## Finding the biaxial strain in the (100) plane that gives Li2Ag2Sn2Sb3As (Fmm2) a chosen mean nearest-neighbour distance

At which biaxial strain in the (100) plane does the mean nearest-neighbour distance of Li2Ag2Sn2Sb3As (Fmm2) reach 2.7050 Å, within 0.0007 Å? PBE calculations in VASP answer this. The set of possible settings consists of -2.4, -1.6, -0.8 and 0 % and nothing in between.

The first run, at −1.6 %, gives 2.7083 Å. The current result is too high. We use the fact that stretching a crystal usually moves its atoms apart and choose −2.4 % as the next setting. This run gives 2.7046 Å. The result meets the target 2.7050 Å within the tolerance, and we stop here after two runs. Between the runs, an interpolation places the exact value of 2.7050 Å near −2.314 %.